We search for the strain along [001] under uniaxial stress that sets the transverse strain of FeCo (Cmmm) to -0.30 % within 0.03 %. Each run uses PBEsol in VASP 6.6.1. Calculations are available only at -1, -0.5, +0.5 and +1 %.

We start at -0.5 %. This gives 0.17 %.

The current result is too high. It is known that a crystal that is stretched in one direction usually shrinks across it. This points to +0.5 %, which yields -0.16 %.

A linear estimate places the target near +0.92 %. The closest available setting is +1 %. The run gives -0.32 %.

This agrees with the target within the tolerance, and the search ends.